**Search over biaxial strain in the (001) plane for a target minimum direct gap in V2Zn2O7 (C2/m)**

The question addressed here is what biaxial strain in the (001) plane gives V2Zn2O7 (C2/m) a minimum direct gap of 3.949 eV, within 0.010 eV. It is answered by a sequence of HSE06 calculations in VASP 6.6.1. Calculations are available only at the following settings: -4.5, -3, -1.5 and 0 %.

The initial setting is 0 %, and the corresponding result is 4.175 eV.

At the extreme setting used first, the value was too high. This leaves only the settings on one side to be tried. The run at -3 % gives 4.032 eV.

The straight line defined by the last two runs meets the target at approximately -4.7 %. The next run is therefore made at -4.5 %, the nearest available setting, giving 3.942 eV.

With 3.942 eV at -4.5 %, the target is reached. The search required three runs.